Finding a crystal with a given minimum direct gap among crystals of space group P-6m2

In this exercise, we search 8 crystals of space group P-6m2 for one with a minimum direct gap of 1.28 eV, to within 0.06 eV. Each candidate is calculated separately with rSCAN in VASP 6.6.1.

The table below lists the volume per atom for each candidate, taken from earlier calculations.

```
candidate  volume per atom (Å³)
RbSr2AsI2                 39.73
Mg2ScSe3F                 18.33
GaInBi2O6                 14.31
KSr2AsI2                  38.45
Sc2GaInO6                 12.02
NaSr2AsI2                 35.93
CsSr2AsI2                 41.30
BaLiBi                    34.08
```

Earlier results tell us something useful here: among crystals of space group P-6m2, the minimum direct gap is mostly smaller when the volume per atom is larger. The choice of candidates follows this trend.

1. We start with Mg2ScSe3F. Its minimum direct gap is 1.83 eV.
2. Since we are above the target, we move to a larger volume per atom and try NaSr2AsI2, with a volume per atom of 35.93 Å³. This gives 1.28 eV.

This lies within the tolerance of the target, so we have found our crystal.